The question is which biaxial strain in the (111) plane brings the electronic permittivity of AlAs (zinc blende) to 8.315, within 0.010. Calculations with r2SCAN+D4 in the unnamed plane-wave code answer it. The set of possible settings is limited to -2, -1, 0, +1 and +2 %.

At 0 %, the first result is 8.173. The value is too low, and one run gives no direction. So the next run is at -2 %. It gives 8.094.

The last step went the wrong way. The next run is at +2 %, on the other side. It gives 8.321. This meets the target of 8.315 within the tolerance. The search stops after three runs.